At which share of P replaced by As does the maximum zone-centre vibration frequency of AlP (zinc blende) equal 418 cm⁻¹, within 3 cm⁻¹? The question is answered by revPBE+D3(BJ) calculations in VASP. Calculations can be carried out only at the following settings: 0, 25, 50, 75 and 100 %.

The initial run is made at 100 % and gives 397 cm⁻¹. The value from the first run was too low, and that run already used an extreme setting. So the search can only go one way. 75 % comes next and gives 416 cm⁻¹. This satisfies the tolerance. In total the search comprised two runs.